## Screening crystals that contain tin for a target maximum zone-centre phonon frequency without LO shift

Which of 13 crystals that contain tin has a maximum zone-centre phonon frequency without LO shift of 435.70 cm⁻¹, within 30.00 cm⁻¹? We calculate the maximum zone-centre phonon frequency without LO shift one candidate at a time with PBE in the unnamed plane-wave code. The candidates and their volumes per atom, known from earlier calculations, are listed below.

```
candidate   structure  volume per atom (Å³)
GeSnN2           R-3m                  13.3
SnP3             R-3m                  21.6
SnC               R3m                  16.4
Ni3Cu3Sn2        R-3m                  13.7
SrSn2PbO6       I-42m                  13.8
GaSn            I-4m2                  24.0
SnC          wurtzite                  16.4
In4Au6SnBi       C2/m                  23.5
Zr2TiSnO8       I-42m                  11.4
SnC7               R3                   7.9
Tl2SnCl6        Fm-3m                  30.1
Sr2TiSnO6        Pmm2                  13.1
ZrSn2Pb3O9      P-3m1                  14.3
```

Earlier results for crystals that contain tin show that those with a larger volume per atom mostly have a lower maximum zone-centre phonon frequency without LO shift, and this guided the choice of candidates.

The search starts with Ni3Cu3Sn2, for which the maximum zone-centre phonon frequency without LO shift is 218.49 cm⁻¹. To raise the result, we choose a crystal with a smaller volume per atom, SnC7 at 7.9 Å³, which gives 1034.20 cm⁻¹. A linear estimate from the last two results places the target near a volume per atom of 12.2 Å³, so we take Zr2TiSnO8, the closest remaining candidate at 11.4 Å³, which yields 696.72 cm⁻¹. With the result too high, the search moves to GeSnN2, whose volume per atom of 13.3 Å³ is larger, and obtains 440.40 cm⁻¹. That places it within the tolerance, and the search concludes after four runs.